We want the strain along [010] under uniaxial stress at which the transverse strain of In5As2P3 (Cm) comes to −0.33 %, give or take 0.07 %. Calculations with r2SCAN in VASP should tell us. The choice is restricted to the settings we can actually run, which are -2.4, -1.2, +1.2 and +2.4 %.

First up is −1.2 %, giving 0.32 %. So far the result is too high. We know that a crystal that is stretched in one direction usually shrinks across it, so that points to +2.4 % as the next setting. It gives −0.66 %. The straight line through the two most recent runs hits the target around +1.2 %. At +1.2 %, the nearest available setting, we get −0.33 %. That result is within the tolerance, which wraps up the search after three runs.